Calculations with HSE06@PBE in GPAW 26.7.0 were used to find the strain along [1-100] under uniaxial stress at which PtSnSe2S2 (P3m1) has a minimum direct gap of 1.878 eV, within 0.005 eV. Structural relaxation was carried out earlier with a separate method, r2SCAN+D3(BJ). No setting other than -1.2, 0, +1.2 and +2.4 % is accessible to the calculations.

At +1.2 %, the first calculation gave 1.819 eV. The value was too low, but one run cannot show the direction. We therefore ran a second calculation at +2.4 % and obtained 1.776 eV. The last two runs define a straight line that meets the target at roughly -0.4 %. The nearest setting we could use was 0 %, and it gave 1.864 eV. The last change moved toward the target but fell short. A run further on, at -1.2 %, gave 1.879 eV. This lies within the tolerance of the target value. No further runs are needed.